At which biaxial strain in the (0001) plane does the minimum direct gap of B6O (R-3m) reach 1.858 eV, within 0.005 eV? Calculations with PBEsol in VASP 6.6.1 answer the question. Calculations are available only at -3, -2, -1 and 0 %.

The first run, at 0 %, gives 1.820 eV. At the first setting, which lies at the edge of the range, the value was too low. The search continues on the only side left, with -2 %, and the result is 1.898 eV.

Drawing a straight line through the last two results puts the target near -1.0 %. The run is made at -1 %, the nearest available setting, and gives 1.861 eV. That is close enough to the target of 1.858 eV, and the search stops here.

For reference, the runs are summarized below in the order in which they were performed.

| strain (%) | minimum direct gap (eV) |
|---|---|
| 0 | 1.820 |
| -2 | 1.898 |
| -1 | 1.861 |